Searching among films that contain tellurium for a chosen electron affinity

Which of 15 films that contain tellurium reaches an electron affinity of 4.422 eV, within 0.070 eV? To answer this, I computed the electron affinity of one candidate at a time with HSE06 in VASP 6.6.1. Before these calculations, I had relaxed all structures with PBEsol. Table 1 lists the band gap of each candidate, taken from earlier calculations.

```
candidate         crystal structure                     film  band gap (eV)
MgZnHgTe3(11-20)               P3m1                   11.2 Å           2.02
BaTe(110)                 rock salt                   19.7 Å           1.94
NbBiTe4(110)                   Imma                    5.7 Å           0.41
Mg5Zn5Te6S4(110)                  –   11 Å, S at the surface           2.41
CdTe(11-20)                wurtzite                    6.9 Å           2.66
ZnTe(10-10)                       –  11 Å, Te at the surface           2.58
HgCdTe2(11-20)                  R3m                    6.9 Å           1.75
In2TeS(100)                  Pmn2_1                    8.4 Å           1.40
Ge2Sb2Te5(010)                   Cm                    6.0 Å           0.69
MnCdTe2(11-20)                 P3m1                    6.8 Å           2.08
CaCdTe2(110)                      –   9 Å, Cd at the surface           0.83
AlCuTe2(110)                  I-42d                    6.4 Å           0.75
HgZnTe2(11-20)                 P3m1                    8.9 Å           2.04
Sb4Te3S3(010)                    Cm                    8.2 Å           1.43
HgTe(110)               zinc blende                   11.5 Å           1.01
```

Within films that contain tellurium, earlier calculations show that the electron affinity mostly moves against the band gap, such that a larger band gap means a smaller electron affinity. The search followed this trend.

My first calculation was for HgZnTe2(11-20), giving 3.622 eV.

That is too low. Moving to a smaller band gap, I calculated In2TeS(100), whose band gap is 1.40 eV, and found 4.396 eV.

This agrees with 4.422 eV within the tolerance, so no further candidates needed to be examined.